Tuning the volume per atom of CsPbBr3 (cubic perovskite) by strain along [110] under uniaxial stress

The question here concerns CsPbBr3 (cubic perovskite): for what strain along [110] under uniaxial stress is its volume per atom equal to 41.97 Å³, within 0.01 Å³? I address it with PET-MAD-S 1.6, as implemented in UPET 0.3.1. Calculations are available only at the following settings: -0.5, 0, +0.5 and +1 %.

At 0 %, the starting point, the result is 41.86 Å³.

The search has so far produced a value that is too low. As stretching a crystal usually gives it more volume, the setting to try next is +1 %. Its result is 41.97 Å³.

The result falls within the tolerance, and two runs were enough to reach it.